Which of 15 crystals that contain arsenic has a bulk modulus of 75 GPa, within 6 GPa? To answer this, the bulk modulus is calculated candidate by candidate at the PBEsol level using VASP 6.6.1. Previously computed values of the mean nearest-neighbour distance are collected for all candidates in the following table.

| candidate | structure | mean nearest-neighbour distance (Å) |
|---|---|---|
| GaB2As3 | P3m1 | 2.125 |
| OsAsP | P2_12_12 | 2.367 |
| InB2AsP2 | P3m1 | 2.094 |
| Li4Zn3CdAs4 | P-43m | 2.559 |
| NaLiAsPN4 | I-4 | 1.821 |
| MgAgAs | half-Heusler | 2.684 |
| Al4AsP3 | P-43m | 2.385 |
| Ta4As3P | C2 | 2.559 |
| Ca3AsI3 | Pm-3m | 3.073 |
| GaIn3As3N | Pmm2 | 2.415 |
| SrCaAsBr | P4/mmm | 3.033 |
| Y2AsPO8 | I-4m2 | 1.739 |
| Al4Sb3As | P-4m2 | 2.603 |
| In7Sb2As4P | R3m | 2.643 |
| Ga2AgAsSe2 | I-4m2 | 2.471 |

In the case of crystals that contain arsenic, earlier work shows that a larger mean nearest-neighbour distance is largely associated with a lower bulk modulus, and the search is steered accordingly.

The initial calculation, for Al4AsP3, returns a bulk modulus of 83 GPa.

With the value too high, a larger mean nearest-neighbour distance is sought, and GaIn3As3N (2.415 Å) is selected. It returns 71 GPa.

The target is reproduced within the tolerance, and this crystal is accordingly selected.